## Finding a target minimum direct gap within crystals that contain aluminium

Among 14 crystals that contain aluminium, I search for a minimum direct gap of 5.62 eV within 0.20 eV, using LDA in SIESTA for one candidate after another. All structures come from an earlier relaxation with PBEsol.

Each candidate's mean atomic mass is known beforehand and appears below.

\begin{tabular}{lr}
\hline
candidate & mean atomic mass (u) \\
\hline
Sc4AlInN6 (Pm) & 34 \\
AlAs (wurtzite) & 51 \\
MgAl2O4 (spinel) & 20 \\
Y3Al4GaO12 (R3) & 32 \\
TaAlO4 (P2\_1) & 45 \\
ZnAl2S4 (spinel) & 35 \\
ScAlB2N4 (P3m1) & 19 \\
AlGa3AsP3 (R3m) & 50 \\
Al2GaInO6 (Cm) & 33 \\
Sr2NbAlO6 (P4/mmm) & 39 \\
AlNO4 (P2\_1) & 17 \\
Al2GaBP4 (Cm) & 32 \\
Al2BAs3 (P3m1) & 48 \\
AlPO4 (P2\_1) & 20 \\
\hline
\end{tabular}

Among crystals that contain aluminium, those with a higher mean atomic mass have mostly shown a smaller minimum direct gap in earlier results. I relied on this when selecting candidates. I start with Sc4AlInN6, whose minimum direct gap comes out at 0.77 eV. Too low, so next comes AlNO4 with a lower mean atomic mass of 17 u, giving 5.49 eV. This crystal meets the target of 5.62 eV, which ends the search.